The task is to find the share of N replaced by C at which the maximum zone-centre vibration frequency of NbN (WC type) reaches 575 cm⁻¹, within 7 cm⁻¹. We answer it with MACE-MPA-0 calculations in MACE. Calculations are available only at 0, 25, 50, 75 and 100 %, so the answer has to be chosen from among these settings.

We begin at 0 % and obtain 598 cm⁻¹. We started at one end of the available settings, and the value there is too high. Only the settings on the opposite side can help, so the next run uses 50 % and yields 552 cm⁻¹. A linear estimate based on the last two runs gives about 25 %. The nearest possible setting, 25 %, yields 575 cm⁻¹. This meets the target of 575 cm⁻¹ within the tolerance, which ends the search.